For LiAl (Fd-3m), runs with PBE+D3(BJ) in GPAW were used to locate the strain along [110] under uniaxial stress that gives a uniaxial stress of -2.151 GPa ± 0.200 GPa. The search is restricted to the computed settings, namely -2, -1, +1 and +2 %.

At +2 %, the initial calculation yields 1.653 GPa. As more stretching needs more tensile stress, and the value obtained so far was too high, the search continued with +1 %. The result was 0.835 GPa.

A straight line through the last two runs reaches the target at about -2.7 %. The nearest available setting is -2 %, which gives -2.108 GPa. As the result falls within the tolerance, the search is complete.